## Selecting from crystals of space group P6_3 by maximum atomic spin moment

Problem: which of the 12 crystals of space group P6_3 has a maximum atomic spin moment of 6.83 μB, to within 0.20 μB? The maximum atomic spin moment is calculated with PBE+U in VASP, one candidate at a time. We begin with the volume per atom of each candidate, known from earlier calculations.

```
candidate,volume per atom (Å³)
Li8NiO5F,9.62
MnFe3SiO7,11.26
MnFe3GeO7,11.60
Li8FeO5F,9.84
Gd3MgAlS7,21.56
Mn4SiO7,11.78
Li8VO5F,9.93
Mn3CrGeO7,11.95
La3FeWO9,15.20
MnFe3SnO7,12.10
Gd3AlCdS7,22.01
VMn3GeO7,12.27
```

For crystals of space group P6_3, earlier results show the maximum atomic spin moment is mostly larger where the volume per atom is larger. That points the way. The calculation for MnFe3GeO7, taken first, gives 3.73 μB. The result is too low, so a crystal with a larger volume per atom comes next: Gd3AlCdS7, with a volume per atom of 22.01 Å³. It gives 6.86 μB. We have found the crystal matching 6.83 μB, after two runs.